# Selecting from films that contain bismuth by their minimum direct gap

Which of 10 films that contain bismuth has a minimum direct gap of 2.61 eV, within 0.07 eV? We calculate the minimum direct gap for one candidate at a time with PBEsol in VASP.

The table below gives the mean nearest-neighbour distance for each candidate, as obtained in earlier calculations.

```json
[
  {"candidate": "AgBiS2(11-20)", "crystal structure": "R-3m", "film": "8.0 Å", "mean nearest-neighbour distance (Å)": 2.4652},
  {"candidate": "CdSnBiSb(11-20)", "crystal structure": "R3m", "film": "4.7 Å", "mean nearest-neighbour distance (Å)": 2.7741},
  {"candidate": "Bi2TeO2(101)", "crystal structure": "I4/mmm", "film": "7.6 Å", "mean nearest-neighbour distance (Å)": 2.3555},
  {"candidate": "Bi2O3(010)", "crystal structure": "P2_1/c", "film": "8.1 Å", "mean nearest-neighbour distance (Å)": 2.1195},
  {"candidate": "Al2BiAs(11-20)", "crystal structure": "P3m1", "film": "4.2 Å", "mean nearest-neighbour distance (Å)": 2.4872},
  {"candidate": "Ba2TaBiO6(010)", "crystal structure": "C2/m", "film": "12.1 Å", "mean nearest-neighbour distance (Å)": 2.1342},
  {"candidate": "BiSI(010)", "crystal structure": "Pnma", "film": "6.2 Å", "mean nearest-neighbour distance (Å)": 2.7101},
  {"candidate": "Li9BiSb2(001)", "crystal structure": "Immm", "film": "20.8 Å", "mean nearest-neighbour distance (Å)": 2.7752},
  {"candidate": "BiSb3Te4Se2(010)", "crystal structure": "Cm", "film": "4.2 Å", "mean nearest-neighbour distance (Å)": 2.6978},
  {"candidate": "CdBiS2Cl(001)", "crystal structure": "Pnma", "film": "18.8 Å", "mean nearest-neighbour distance (Å)": 2.5746}
]
```

Earlier results for films that contain bismuth show that those with a larger mean nearest-neighbour distance mostly have a smaller minimum direct gap, and we use this to guide the choice.

1. We start with CdSnBiSb(11-20), which gives 0.68 eV.
2. The value is too low. Ba2TaBiO6(010) has a smaller mean nearest-neighbour distance, namely 2.1342 Å, so it comes next, giving 2.49 eV.
3. To bring the result up, we choose Bi2O3(010), whose mean nearest-neighbour distance is smaller at 2.1195 Å. The calculation gives 2.64 eV.

This is the crystal we were looking for, and the search ends here.